The search covers 13 crystals that contain calcium and stops at one whose band gap is 8.035 eV, within 0.300 eV. Calculations use RPBE in VASP 6.6.1, one candidate per run. Before these calculations, all structures had been relaxed with PBE. Each candidate's mean atomic mass is available in advance and appears in the table below.

| candidate | structure | mean atomic mass (u) |
|---|---|---|
| CaLiAlF6 | P-31c | 20.89 |
| SrCaRu2O6 | I-42m | 42.58 |
| Ca2ZrSnO6 | Amm2 | 38.61 |
| Cs5Ca2As3 | I4/mmm | 96.95 |
| CaLiAlF6 | P312 | 20.89 |
| BaCaTi2O6 | P4/mmm | 36.91 |
| CaZr2PbO6 | P4/mmm | 52.57 |
| CaLiAlF6 | P-31m | 20.89 |
| Ca2ZnBi2 | Ibam | 112.70 |
| SrCaBr4 | R-3m | 74.55 |
| SrCaTiO4 | I4mm | 34.22 |
| SrCaCo2O4 | I4/mmm | 38.70 |
| Cs4RbCa2As3 | I4/mmm | 92.20 |

Earlier results for crystals that contain calcium show that those with a higher mean atomic mass mostly have a smaller band gap. The search uses this to choose the next candidate.

1. The first run, for SrCaTiO4, yields a band gap of 1.929 eV.
2. The result is too low, so the next candidate has a lower mean atomic mass: CaLiAlF6 (P-31c), with 20.89 u. It gives 7.946 eV.

This crystal is the one that was looked for, and the search ends after two runs.